Target: an effective electron mass of 0.457 mₑ, within 0.020 mₑ, among 15 crystals that contain nitrogen. Candidates are computed in turn with PBEsol in GPAW 26.7.0. Relaxation of the structures was done earlier with PBE, not with the method used here.

From earlier calculations, the candidates have the following band gaps:

| candidate | structure | band gap (eV) |
|---|---|---|
| ScAl4GaIn2N8 | Cm | 1.9 |
| ScGaN2 | P3m1 | 2.0 |
| YIn4N5 | I4/m | 0.4 |
| ScAlN2 | Cm | 2.8 |
| Si5GeN8 | Pm | 3.9 |
| Y2GaN3 | P3m1 | 0.5 |
| ScIn5N6 | Cm | 0.3 |
| Si3Ge3N8 | C2 | 2.7 |
| ZrSi3Ge2N8 | Pm | 2.2 |
| Be2GaN2Cl | P-6m2 | 0.7 |
| ScAlGa2N4 | Pm | 2.6 |
| ZnSiN2 | Pna2_1 | 3.2 |
| SiGe2Sn3N8 | Pm | 0.8 |
| Al5GaN6 | P31m | 3.6 |
| YGa2N3 | P3m1 | 1.4 |

For crystals that contain nitrogen, earlier results suggest that the effective electron mass is mostly larger where the band gap is larger, so the choice follows the band gap.

1. The search starts with Y2GaN3, which gives 0.197 mₑ.
2. Since the result falls short of the target, the next candidate is chosen with a larger band gap. This is ScAl4GaIn2N8, with a band gap of 1.9 eV, and its calculation yields 0.226 mₑ.
3. The result is too low. Next comes Si3Ge3N8, whose band gap is larger (2.7 eV). It gives 0.349 mₑ.
4. From the last two results, a straight line points to a band gap near 3.4 eV. ZnSiN2 is nearest among those left, with 3.2 eV, and gives 0.326 mₑ.
5. The result for ZnSiN2 moved away from the target, against the rule of thumb, so band gap is not all that counts. The search goes on. To go up, the next choice is Si5GeN8, whose band gap of 3.9 eV is larger. It gives 0.466 mₑ.

The result meets the target of 0.457 mₑ, which ends the search with this crystal.